### Finding a crystal of a chosen minimum direct gap among crystals of space group Cm that contain oxygen

Which of 9 crystals of space group Cm that contain oxygen has a minimum direct gap of 3.124 eV, within 0.100 eV? Candidates are calculated one after another with r2SCAN, run in GPAW. The geometries used here come from an earlier relaxation with PBEsol. The mean atomic mass of each candidate is already known and is listed below.

| candidate | mean atomic mass (u) |
|---|---|
| Al3InO6 | 29.18 |
| AlGaIn2S5O | 50.26 |
| Al3BiO6 | 38.59 |
| NaPTeH2O3 | 28.95 |
| Y2SiGeO7 | 35.50 |
| RbPTeH2O3 | 36.76 |
| Al3GaO6 | 24.67 |
| KPTeH2O3 | 30.96 |
| CsPTeH2O3 | 42.69 |

The choice was guided by earlier results for crystals of space group Cm that contain oxygen: where the mean atomic mass is higher, the minimum direct gap is mostly smaller.

For Y2SiGeO7, taken first, the minimum direct gap is 5.202 eV. Since the last value exceeds the target, a candidate with a higher mean atomic mass is chosen. AlGaIn2S5O (50.26 u) gives 1.231 eV. A straight line through the last two points meets the target at a mean atomic mass of about 43.22 u. CsPTeH2O3 is taken as nearest, at 42.69 u, and gives 3.150 eV. This crystal matches the target, so the search is stopped. Total: three runs.